Finding the biaxial strain in the (001) plane that gives Sc3InN4 (Cmmm) a chosen volume per atom

For Sc3InN4 (Cmmm), we search for the biaxial strain in the (001) plane that brings the volume per atom to 12.14 Å³, allowing a deviation of 0.04 Å³. All runs use PBE in VASP 6.6.1. Only the following settings are available for runs: -2.4, -1.2, 0, +1.2 and +2.4 %.

A first calculation at 0 % yields 11.92 Å³. Because stretching a crystal usually gives it more volume, a result that is too low points toward +1.2 %. Running at +1.2 %, we obtain 12.14 Å³. We have reached the target of 12.14 Å³ within the tolerance, which ends the search.